Our target is a volume per atom of 16.02 Å³ for Pt4Si3Ge (Pm), within 0.05 Å³. We vary the biaxial strain in the (001) plane and calculate each setting with PBE in VASP. We restrict the search to -3, -1.5, 0, +1.5 and +3 %, since these are the only settings at which a run is possible.

At 0 %, our first run yields 15.76 Å³. So far the result is too low. We know that stretching a crystal usually gives it more volume. This points us to +3 %, and the run there gives 16.24 Å³. A linear estimate from the last two runs points to about +1.6 %. We run at +1.5 %, the closest setting we have, and get 16.00 Å³. After three runs, +1.5 % gives 16.00 Å³, which meets the target.

We now collect the runs above in one table, keeping the order in which they ran.

```
strain (%)  volume per atom (Å³)
0                          15.76
3                          16.24
1.5                        16.00
```